Aim of this series: the pressure giving Co3Ni5B4 (Amm2) a lattice parameter c of 6.949 Å within 0.003 Å, found from runs with MACE-MPA-0 in MACE. Settings available for the runs: 0, 2, 4, 6 and 8 GPa. Nothing in between could be run.

Run 1 was made at 0 GPa and gave 6.994 Å.

So far the result was too high. It is known that pressure usually shortens the lattice parameters. On that basis 2 GPa was chosen next. It gave 6.978 Å.

A straight line through the last two runs reached the target at about 5.6 GPa. The nearest available setting was 6 GPa, which gave 6.949 Å.

The result lay within the tolerance, so the search stopped there.